Among 13 films that contain nickel, one with a maximum atomic spin moment of 1.90 μB, within 0.09 μB, is sought. The maximum atomic spin moment is calculated for one candidate at a time at the WC level with FLEUR MaX-R8.1. Prior to these calculations, all structures were relaxed with PBEsol.

The density of states near the Fermi level of each candidate, as known from earlier calculations, is listed in the following table.

```
candidate      crystal structure                     film  DOS within 0.2 eV of the Fermi level (states/eV per atom)
FeNiPd(010)                 Imm2                    8.8 Å                                                        1.1
FeNi(110)                 P4/mmm                   14.0 Å                                                        0.8
Fe5Ni2(100)                 C2/m                   12.2 Å                                                        1.1
Ni2Pt(110)                     –   7 Å, Pt at the surface                                                        1.8
Fe2NiPt(110)                Pmmm                    8.5 Å                                                        0.9
GaNi3(111)            Cu3Au type                    8.1 Å                                                        1.0
CoNi3(0001)             P6_3/mmc                    6.0 Å                                                        1.5
FeNiPt2(110)                   –   8 Å, Ni at the surface                                                        0.9
Fe2CoNi(100)                Pmma                    3.5 Å                                                        1.4
FeNi3(111)            Cu3Au type                    6.0 Å                                                        1.0
Fe2NiCu3(010)                  –  11 Å, Fe at the surface                                                        0.8
Co3Ni2(001)                 C2/m                   11.6 Å                                                        1.2
Co2NiCu(100)              I4/mmm                    6.9 Å                                                        1.3
```

For films that contain nickel, it is known from earlier results that the maximum atomic spin moment is mostly smaller where the density of states near the Fermi level is higher. This relation is applied when candidates are chosen.

1. A value of 3.03 μB is obtained for FeNiPd(010), the first candidate.
2. A higher density of states near the Fermi level is sought next because the value is too high, and CoNi3(0001), with a density of states near the Fermi level of 1.5 states/eV per atom, gives 1.88 μB.

This crystal is therefore the one sought, and the search was ended after two runs.